Locating the strain along [0001] under uniaxial stress at which YCuO2 (P6_3/mmc) attains a given uniaxial stress

At what strain along [0001] under uniaxial stress does the uniaxial stress of YCuO2 (P6_3/mmc) reach −3.295 GPa, within 0.300 GPa? We answer this with PBEsol+U calculations in VASP. Runs are limited to -1.6, -0.8, +0.8 and +1.6 %, and no intermediate settings are available.

The first run, at −0.8 %, gives −1.746 GPa. Physically, more stretching needs more tensile stress. As the value so far is too high, the next run was made with −1.6 %, which yields −3.471 GPa. The deviation from the target is now within the tolerance. In all, two runs were made.